Effect of biaxial strain in the (001) plane on the volume per atom of Ni2SiGe (Pmc2_1)

Target: a volume per atom of 12.148 Å³ for Ni2SiGe (Pmc2_1), within 0.040 Å³. Setting varied: biaxial strain in the (001) plane. Method: PBEsol in the unnamed plane-wave code. Keep in mind that the calculations are available at -3, -1.5, 0, +1.5 and +3 % and at no other settings.

Starting at 0 %, we obtain 12.457 Å³. At this point the result is too high. It is known that stretching a crystal usually gives it more volume. Following that, the next run uses -1.5 %, and the value there is 12.309 Å³. From a linear estimate through the last two points, the target should be reached at roughly -3.1 %. Running at the nearest setting, -3 %, gives 12.163 Å³. That result is close enough to the target, and the search ends.